For MgO (rock salt), find the share of Mg replaced by Zn that gives a density of 6.21 g/cm³, within 0.20 g/cm³. Method r2SCAN, program unnamed. Only 0, 25, 50, 75 and 100 % are available as settings.

The first setting, 50 %, gives 5.30 g/cm³. The value is below target. One run does not show which way to go, so 75 % is tried next, giving 6.14 g/cm³. This lies within tolerance. No further runs are needed.